## Control of the density of CuAuBi2S4 (Pm) by biaxial strain in the (001) plane

We sought the biaxial strain in the (001) plane at which the density of CuAuBi2S4 (Pm) reaches 7.060 g/cm³, within 0.008 g/cm³, using MACE-MPA-0 calculations in MACE 0.3.16. Runs can be performed at -1.5, -0.75, 0, +0.75 and +1.5 %, and at no other setting.

The starting point was 0 %, which gave 7.141 g/cm³. So far the result is too high. It is known that stretching a crystal usually lowers its density. The search therefore moves to +1.5 %. There the value is 7.062 g/cm³. This lies within the tolerance of the target value. No further runs are needed.